### Finding the pressure that gives TaInN2O (C2/m) a target lattice parameter a

To find the pressure that brings the lattice parameter a of TaInN2O (C2/m) to 7.82 Å (within 0.01 Å), I ran a series of PET-OMat-S calculations with UPET 0.3.1. The settings available are 0, 3, 6 and 12 GPa. No other values can be run.

I started at 3 GPa, which gives 7.78 Å. The value so far is too low. Since pressure usually shortens the lattice parameters, the next setting to try is 0 GPa, and that gives 7.82 Å. That meets the target within the tolerance, and the search ends here.